**Finding the share of Ba replaced by Sr that gives Ba6GaBiO2 (P4/mmm) a target lattice parameter a**

Which share of Ba replaced by Sr brings the lattice parameter a of Ba6GaBiO2 (P4/mmm) to 5.186 Å within 0.003 Å? SevenNet-l3i5 runs in SevenNet 0.13.0 decide it. Settings other than 0, 50, 83.3 and 100 % cannot be run.

The first setting, 83.3 %, gives 5.192 Å.

Too high. A second run at 100 % shows which way to go. It gives 5.184 Å. The target of 5.186 Å is met within tolerance, so the search stops here.